It is asked at which biaxial strain in the (001) plane the minimum direct gap of SiGeN2O (Cc) reaches 3.149 eV, within 0.050 eV. The question is answered by calculations with PBE in GPAW 26.7.0. The settings open to calculation are restricted to -3, -1.5, 0, +1.5 and +3 %.

The starting point is 0 %, for which 3.688 eV is found. The value obtained is too high. To establish which way to go, a further run is carried out at +1.5 %, which yields 3.426 eV. A straight line drawn through the last two points meets the target at about +3.1 %. The next run is carried out at the nearest available setting, +3 %, with the result 3.136 eV. With this result the target of 3.149 eV is reached within the tolerance, and the search is ended.